The task here is to find the strain along [100] under uniaxial stress that brings the transverse strain of TiSi2 (Fddd) to -0.20 %, with a tolerance of 0.03 %. The answer comes from calculations with LDA using SIESTA 5.4.2. Calculations are available only at the following settings: -2.4, -1.2, +1.2 and +2.4 %.

A first run at +1.2 % yields -0.15 %.

The value so far is too high. Since a crystal that is stretched in one direction usually shrinks across it, the next setting should lie on the side this indicates, so we try +2.4 %. It gives -0.29 %.

No available setting meets the target. The neighbouring settings +1.2 % and +2.4 % give results on either side of -0.20 %, yet both fall outside the tolerance. The nearest is +1.2 %, with -0.15 %, and linear interpolation between the two places the target at about +1.6 %.